**Screening crystals of three elements for a specified maximum zone-centre phonon frequency without LO shift**

This section searches 14 crystals of three elements for a maximum zone-centre phonon frequency without LO shift of 239.8 cm⁻¹, with a tolerance of 10.0 cm⁻¹. We compute the maximum zone-centre phonon frequency without LO shift of one candidate after another with rVV10 in VASP. The table below lists the volume per atom for every candidate, taken from earlier calculations.

<table>
<tr><th>candidate</th><th>volume per atom (Å³)</th></tr>
<tr><td>GeSnN2 (R-3m)</td><td>13.645</td></tr>
<tr><td>GeSnO2 (P4mm)</td><td>16.796</td></tr>
<tr><td>Al2SbAs (R3m)</td><td>27.274</td></tr>
<tr><td>PdSeS (P2_1/c)</td><td>21.304</td></tr>
<tr><td>PtMoS4 (P-6m2)</td><td>19.324</td></tr>
<tr><td>H3CCl (P2_1/c)</td><td>11.875</td></tr>
<tr><td>CrSBr (Pmmn)</td><td>22.526</td></tr>
<tr><td>Sc4GeTe7 (P-3m1)</td><td>30.472</td></tr>
<tr><td>TiSeS (P3m1)</td><td>21.060</td></tr>
<tr><td>CuSnO2 (P4mm)</td><td>15.780</td></tr>
<tr><td>Al4Ni3Rh (P4/mmm)</td><td>12.661</td></tr>
<tr><td>HfGeN2 (R-3m)</td><td>13.230</td></tr>
<tr><td>GeSnS2 (Pmn2_1)</td><td>24.025</td></tr>
<tr><td>Al4Ni3Ru (P4/mmm)</td><td>12.633</td></tr>
</table>

The choice of the next candidate follows a trend seen in earlier results for crystals of three elements: a larger volume per atom mostly comes with a lower maximum zone-centre phonon frequency without LO shift. The first candidate is PtMoS4, and its maximum zone-centre phonon frequency without LO shift comes out as 416.0 cm⁻¹. Since the result exceeds the target, the next candidate has a larger volume per atom. We take TiSeS (21.060 Å³) and find 339.1 cm⁻¹. A linear estimate from the last two results places the target near a volume per atom of 23.302 Å³. We take GeSnS2, the closest of those left at 24.025 Å³, and obtain 294.8 cm⁻¹. The last two results, joined by a straight line, point to a volume per atom of about 27.706 Å³. Of the candidates left, Al2SbAs (27.274 Å³) comes closest, and its calculation returns 340.3 cm⁻¹. Here Al2SbAs departs from the expected trend and moves away from the target, so more than the volume per atom matters. The search continues. Since the result exceeds the target, the next candidate has a larger volume per atom. We take Sc4GeTe7 (30.472 Å³) and find 236.9 cm⁻¹. Here the result agrees with the target of 239.8 cm⁻¹, which identifies this crystal as the one sought.